Which strain along [100] under uniaxial stress gives Si5Sn3 (Cm) a density of 4.063 g/cm³, within 0.004 g/cm³? Runs with PET-OMat-S in UPET settle the question. Calculations are available only at the following settings: -3.6, -2.4, -1.2 and 0 %.

At 0 %, the first run yields 4.037 g/cm³. The value so far is too low. Since stretching a crystal usually lowers its density, the next run uses −1.2 %, which gives 4.065 g/cm³. With this value inside the tolerance, the search is complete after two runs. Exactly 4.063 g/cm³ would follow at about −1.11 %, by interpolation between the runs.